At which biaxial strain in the (001) plane does the minimum direct gap of CdGe2SnO7 (C2) reach 2.237 eV, within 0.007 eV? Calculations with PBE in Quantum ESPRESSO answer this. The geometries come from an earlier relaxation with r2SCAN. Calculations are available only at -2.4, -1.6, -0.8 and 0 %.

The first run, at 0 %, gives 2.139 eV. A result that is too low at an extreme setting leaves settings on one side only. The search therefore continued with -0.8 %. This run gave 2.189 eV. By a linear estimate, the target lies at about -1.57 %. The run is made at -1.6 %, the nearest possible setting. It yields 2.234 eV. The result lies within the tolerance. No further runs were needed.